Finding the share of Se replaced by Te that gives TiSe3 (P2_1/m) a chosen lattice parameter b

I want to find the share of Se replaced by Te at which TiSe3 (P2_1/m) has a lattice parameter b of 3.5735 Å, within 0.0100 Å. For this I use r2SCAN+D3(BJ) in GPAW. I can only run the calculation at 0, 33.3, 50, 83.3 and 100 %, so I will restrict the search to these settings.

At 0 % I obtain 3.5461 Å. Since the first run sat at the edge of the range and fell short, I can only move in one direction. I take 50 % and obtain 3.6213 Å. Drawing a straight line through the last two results, I expect the target near 18 %. I take the closest available setting, 33.3 %, and get 3.5762 Å. The result lies within the tolerance of the target, so I am done after three runs.